This search looks for the biaxial strain in its plane that gives AlSe (single layer) a film height of 4.942 Å, within 0.007 Å. All runs use r2SCAN in GPAW. The choice is limited to -2, -1, 0, +1 and +2 %. Runs at other settings are not possible.

The first run is at 0 %. It gives 4.867 Å.

The value lies below the target. A second run at −2 % should show the direction. It gives 4.938 Å. The target was 4.942 Å. This result is within the tolerance. No further runs are needed.